# Target mean nearest-neighbour distance in crystals that contain zinc

This search looks for a mean nearest-neighbour distance of 2.1284 Å, within 0.0300 Å, among 15 crystals that contain zinc. Each candidate is calculated in turn, using TPSS in VASP.

Candidates and their known mean atomic mass:

```
candidate,structure,mean atomic mass (u)
ZnSO4,I-4,26.9
ZnHg3,Cu3Au type,166.8
Zn4TeSe3,P-43m,78.3
Zn3CdHg2O6,Cm,67.1
Zn2GeSn2O8,C2/m,43.8
MgZn2Se3,P3m1,65.3
SrZnNF,P4/nmm,46.5
Mg4ZnHgAs4,P3m1,66.3
Ba2ZnN2,I4/mmm,73.6
Sr2ZnN2,I4/mmm,53.7
ZnAg,P4/mmm,86.6
MgZn3O4,I-42m,35.6
Zn3PbTe4,P-43m,114.2
ScZnInC2,P-4m2,49.8
Zn3CdO4,I-42m,46.6
```

Among crystals that contain zinc, a higher mean atomic mass mostly goes with a larger mean nearest-neighbour distance. Earlier results show this, and the search uses it.

First candidate: ZnSO4. Result: 1.5676 Å. Too low. We pick a candidate with a higher mean atomic mass, Zn4TeSe3 (78.3 u). The result is 2.5104 Å. The last two results give a linear estimate: a mean atomic mass of about 57.5 u. Of the candidates left, Sr2ZnN2 is closest, at 53.7 u. It gives 2.1251 Å. This is the one that was looked for. The search stops after three runs.